Among 10 films with (100) faces that contain germanium, we look for one whose ionisation energy is 4.395 eV, allowing 0.200 eV. Each candidate's ionisation energy is calculated in turn using PBEsol in CP2K 2026.2. We begin from the band gaps obtained in earlier calculations, shown for each candidate in the table that follows.

| candidate | crystal structure | film | band gap (eV) |
|---|---|---|---|
| Ge5C(100) | I-4m2 | 5.6 Å, H-capped | 0.20 |
| Sc2GeTe4(100) | I-4m2 | 5.9 Å | 0.71 |
| HfGeO4(100) | Cmmm | 6.5 Å | 1.48 |
| SiGe(100) | Pmma | 7.9 Å, H-capped | 1.23 |
| GeO2(100) | rutile | 4.4 Å | 2.55 |
| Si2GeC(100) | Pmn2_1 | 10.1 Å | 0.26 |
| ZnGeN2(100) | Pna2_1 | 5.4 Å | 1.50 |
| GeTe(100) | – | 12 Å, Ge at the surface | 0.37 |
| GePbTe2(100) | – | 12 Å, Pb at the surface | 0.29 |
| Ge5Sn(100) | I-4m2 | 6.2 Å, H-capped | 0.75 |

Within films with (100) faces that contain germanium, those with a larger band gap have in earlier results mostly shown a higher ionisation energy, so the band gap serves as a guide when choosing among the candidates.

Beginning with Sc2GeTe4(100), we find an ionisation energy of 5.080 eV. That is too high, so the next candidate should have a smaller band gap: GePbTe2(100), with 0.29 eV, which gives 4.170 eV. Taking the last two results as points on a straight line places the target at a band gap near 0.39 eV. With 0.37 eV, GeTe(100) is the nearest remaining candidate. It gives 4.246 eV. We have therefore found the crystal in question and can stop here.